## Sr2CuO3 (Immm): search over strain along [010] under uniaxial stress for a target transverse strain

Using r2SCAN in VASP, I vary the strain along [010] under uniaxial stress until the transverse strain of Sr2CuO3 (Immm) is 0.334 % to within 0.040 %. For this, I am restricted to runs at -1.5, -0.75, +0.75 and +1.5 %.

The first run, at +0.75 %, gives −0.192 %. Result is too low. From physics, a crystal that is stretched in one direction usually shrinks across it. Next I ran −1.5 %, and it gave 0.411 %.

The target lies between the results at −1.5 % and +0.75 %, so I tried −0.75 %, which lies between them. It gives 0.198 %. End of search, no setting found. The results for the neighbouring settings −1.5 % and −0.75 % bracket 0.334 %, yet both miss the tolerance. Best is −1.5 %, giving 0.411 %. By linear interpolation the target would sit near −1.23 %.